**The formation energy of crystals of space group Pm and a search for a set value**

We search 12 crystals of space group Pm for a formation energy of −0.519 eV/atom, allowing 0.080 eV/atom. One candidate at a time is calculated with PBEsol in VASP 6.6.1.

Table: mean nearest-neighbour distance for each candidate, taken from earlier calculations.

\begin{tabular}{lr}
\hline
candidate & mean nearest-neighbour distance (Å) \\
\hline
Ta2NbSbO10 & 1.88 \\
Co2NiIrSi4 & 2.28 \\
Sc2AlGaCd2O8 & 1.99 \\
CoIr3Si4 & 2.36 \\
Al2AsN & 2.07 \\
Al2GaIn2As2P3 & 2.43 \\
MnFe4Co3 & 2.41 \\
Ni3PtSiGe3 & 2.35 \\
PdPtSi2 & 2.43 \\
PdPt3Si2Ge2 & 2.44 \\
Zn2Hg4Te3Se3 & 2.61 \\
TiIrRu2Si4 & 2.46 \\
\hline
\end{tabular}

Guide for the search: in earlier results for crystals of space group Pm, a larger mean nearest-neighbour distance mostly came with a higher formation energy. We start with Al2AsN and obtain −0.609 eV/atom. The result is too low. With a larger mean nearest-neighbour distance of 2.28 Å, Co2NiIrSi4 is next and gives −0.655 eV/atom. The result for Co2NiIrSi4 moved away from the target, against the rule of thumb. So the mean nearest-neighbour distance is not all that counts, and the search goes on. To bring the value up, the next candidate has a larger mean nearest-neighbour distance: Ni3PtSiGe3 (2.35 Å). The result is −0.453 eV/atom. That meets the tolerance. The search ends here after three runs.